Shear modulus among crystals of space group P-6m2

Question: which of 8 crystals of space group P-6m2 has a shear modulus of 22 GPa, within 3 GPa? The shear modulus is calculated with MACE-MPA-0 in MACE 0.3.16, one candidate at a time.

Each candidate has a known mean nearest-neighbour distance from earlier work. The values are these:

| candidate | mean nearest-neighbour distance (Å) |
|---|---|
| Ni2Pd2SiGe | 2.463 |
| TiAl2W3C2 | 2.278 |
| NiAg9 | 2.851 |
| Lu2Se2S | 2.733 |
| Mn4AlGaC2 | 2.120 |
| Nb4MoC2N3 | 2.218 |
| AlGaIn2O4 | 2.080 |
| TaV3C4 | 2.028 |

In crystals of space group P-6m2, the shear modulus is mostly lower where the mean nearest-neighbour distance is larger. Earlier results show this, and we use it to choose.

Start with Ni2Pd2SiGe. Result: 44 GPa. The result is above the target. So the next pick is Lu2Se2S, with a larger mean nearest-neighbour distance of 2.733 Å. It gives 21 GPa. The result is within the tolerance. The search ends with this crystal.